The question here is which of 12 sheets that contain cadmium has an ionisation energy of 7.1 eV to within 0.1 eV. We calculate the ionisation energy candidate by candidate with PBE+D3(BJ), using VASP 6.6.1.

We start from the band gap values of the candidates, which earlier calculations have already provided.

| candidate | form | band gap (eV) |
|---|---|---|
| ZnCdP2S6 | 2 layers | 2.106 |
| CaCdH4O4 | 2 layers | 2.764 |
| MgCdH4O4 | 2 layers | 2.462 |
| CdI2O6 | 2 layers | 3.261 |
| CdBr2 | 2 layers | 3.043 |
| CdI2 | parallel, I over I | 2.347 |
| CdCl2 | parallel, Cl over Cl | 3.802 |
| ZnCdCl4 | 2 layers | 3.903 |
| ZnCd3Se4 | 3 layers | 1.162 |
| CaCdBr4 | 2 layers | 3.255 |
| In2Cd2O5 | 2 layers | 0.644 |
| HfCdCl6 | single layer | 3.719 |

For sheets that contain cadmium, earlier results indicate that the ionisation energy is mostly higher where the band gap is larger. We rely on this when choosing candidates. For MgCdH4O4, the first candidate, we obtain 4.1 eV. The result falls short of the target, which points to a larger band gap. We therefore take ZnCdCl4 (3.903 eV) and obtain 7.8 eV. A linear estimate from the two latest results points to a band gap around 3.630 eV, and HfCdCl6 (3.719 eV) is the nearest candidate still left. It gives 8.0 eV. Against expectation, the value for HfCdCl6 moved away from the target, so the band gap is only part of the picture. We continue nonetheless. Since the value is too high, the next candidate should have a smaller band gap. We chose CdBr2, with 3.043 eV, and found 7.2 eV. The result falls within the tolerance, so this is the crystal the search was after.